A crystal with a minimum direct gap of 1.274 eV, within 0.080 eV, was sought among 12 films that contain aluminium. The minimum direct gap was calculated for one candidate after another with PBEsol in Quantum ESPRESSO. Earlier calculations have already provided the mean nearest-neighbour distance of every candidate. These values are listed here:

| candidate | crystal structure | film | mean nearest-neighbour distance (Å) |
|---|---|---|---|
| Al3In2As5(100) | I-4m2 | 8.3 Å | 2.48 |
| AlInO3(100) | C2/m | 12.6 Å | 1.85 |
| AlGaIn2P4(010) | Cm | 8.0 Å | 2.38 |
| Al2O3(0001) | R-3c | 6.5 Å | 1.78 |
| AlGaO3(110) | C2/m | 5.8 Å | 1.80 |
| Al2GaAsP2(100) | Imm2 | 11.7 Å | 2.36 |
| Al2Ga2GeO8(001) | C2/m | 22.9 Å | 1.83 |
| AlGa2In2P5(010) | Imm2 | 4.0 Å | 2.34 |
| AlInP2(11-20) | R3m | 8.0 Å | 2.39 |
| Y2AlGaN4(010) | Cm | 7.0 Å | 1.95 |
| AlN(001) | rock salt | 6.1 Å | 2.01 |
| Al3GaO6(11-20) | R-3 | 4.8 Å | 1.76 |

The candidates were chosen with the help of earlier results for films that contain aluminium, in which a larger mean nearest-neighbour distance mostly goes together with a smaller minimum direct gap.

The first candidate taken was AlN(001), and its minimum direct gap came out as 3.280 eV. The result exceeded the target, and Al3In2As5(100), whose mean nearest-neighbour distance was 2.48 Å, was chosen for its larger mean nearest-neighbour distance. It gave 1.287 eV. With this value the target of 1.274 eV is reached within the tolerance, and this crystal was taken as the answer after two runs.